## Maximum zone-centre phonon frequency without LO shift among crystals of three elements

The target is a maximum zone-centre phonon frequency without LO shift of 402 cm⁻¹, within 20 cm⁻¹. The candidates are 10 crystals of three elements. They are calculated one after the other with SevenNet-l3i5 in SevenNet 0.13.0. The volume per atom of every candidate has been calculated before. These values appear in the table.

| candidate | volume per atom (Å³) |
|---|---|
| GdNbS4 (C2/c) | 22.4 |
| HfSi5N8 (Pm) | 11.7 |
| CoCuSn8 (C222) | 23.7 |
| YAgSe2 (P3m1) | 28.8 |
| Mg6ZnO7 (C2/m) | 9.7 |
| Cr6FeNi (Pm-3) | 11.5 |
| Mg4ZnO5 (R-3m) | 9.8 |
| MnAlPb (P4/nmm) | 18.4 |
| CoWSi4 (P4/mmm) | 14.5 |
| ZnCuO2 (R-3m) | 9.9 |

Earlier work on crystals of three elements links volume per atom to maximum zone-centre phonon frequency without LO shift. A larger volume per atom mostly comes with a lower maximum zone-centre phonon frequency without LO shift. The choice of candidates follows this.

The first candidate is Mg4ZnO5. Its maximum zone-centre phonon frequency without LO shift comes out at 608 cm⁻¹. Since the result is too high, the next choice is CoWSi4, with a larger volume per atom of 14.5 Å³. The calculation gives 396 cm⁻¹. This crystal meets the target. No further candidates are needed.